Volume per atom of Ti2ZnPd (P4/mmm) as a function of biaxial strain in the (001) plane

The question is which biaxial strain in the (001) plane brings the volume per atom of Ti2ZnPd (P4/mmm) to 15.052 Å³, with a tolerance of 0.008 Å³. It is answered with PBEsol calculations in the unnamed plane-wave code. The available settings are limited to -3, -2, -1 and 0 %.

Starting at -3 %, the result is 14.949 Å³. So far the result is too low. It is known that stretching a crystal usually gives it more volume. This points to -2 % as the next setting, and it gives 14.991 Å³.

A linear estimate based on the last two runs gives roughly -0.5 %. The next run uses -1 %, nearest to that, and yields 15.047 Å³. This meets the target within the tolerance. The search ends after three runs.

For reference, all runs are tabulated below in the order of execution.

| strain (%) | volume per atom (Å³) |
|---|---|
| -3 | 14.949 |
| -2 | 14.991 |
| -1 | 15.047 |